Question: at which biaxial strain in the (0001) plane does the minimum direct gap of SiSnC2 (P6_3mc) reach 3.02 eV, within 0.01 eV? Answered with HSE06@PBE calculations in GPAW 26.7.0. Geometry relaxation was done separately, with PBE. The available settings are -2.4, -1.6, -0.8 and 0 %, and no runs can be made at other values.

First run at 0 %: 3.06 eV.

With the first run at one end of the range and its value too high, there is only one direction left to search. -0.8 % comes next and yields 3.05 eV.

Right direction, not far enough. Next at -1.6 %: 3.02 eV.

-1.6 % gives 3.02 eV, within tolerance. Search done after three runs.